## A search over the biaxial strain in its plane for a given film height of ZnSnSe2 (single layer)

For ZnSnSe2 (single layer), the question was which biaxial strain in its plane would bring the film height to 4.76 Å, within 0.01 Å. Runs with r2SCAN in GPAW were made to settle it. The available settings were 0, +1.2, +2.4 and +3.6 %, and no calculations were made between or beyond them.

At 0 %, the first calculation gave 4.89 Å. With the first run at the end of the available range and its result too high, every remaining candidate lay on one side. We took +1.2 % next and obtained 4.83 Å. Drawing a straight line through the last two results, we estimated the target at about +2.6 %. We ran at +2.4 %, the nearest available setting, and obtained 4.76 Å. This fell within the tolerance, so the search was complete after three runs.

The table below lists every run described above, in the order in which it was carried out.

```
strain (%)  height (Å)
0                 4.89
1.2               4.83
2.4               4.76
```